The task in this exercise is to find the pressure that brings the lattice parameter c of GaInSeS (P-6m2) to 15.71 Å, to within 0.05 Å, using PBE+D3(BJ) as implemented in VASP. Calculations are available only at the following settings: 0, 2, 4 and 6 GPa.

To start, we try 0 GPa, which gives 16.16 Å.

The value so far is too high. Because pressure usually shortens the lattice parameters, the next setting should lie on the side this indicates, so we try 2 GPa. It gives 15.68 Å.

This is within the tolerance, so the search ends.

An interpolated estimate for exactly 15.71 Å is about 1.87 GPa.